**Finding the biaxial strain in the (001) plane that gives ZnO2 (Pa-3) its wanted maximum zone-centre phonon frequency without LO shift**

This search targets a maximum zone-centre phonon frequency without LO shift of 863.92 cm⁻¹, within 0.70 cm⁻¹, for ZnO2 (Pa-3). The variable is the biaxial strain in the (001) plane, and PBEsol calculations in VASP supply each value. Only the settings 0, +1, +2 and +3 % enter the calculations, so the answer must come from among them.

At 0 %, the first calculation yields 869.44 cm⁻¹.

With the first run at the edge of the range and its value too high, every remaining candidate lies on one side. The search turns to +1 % and obtains 864.36 cm⁻¹. With this result inside the tolerance, the search concludes.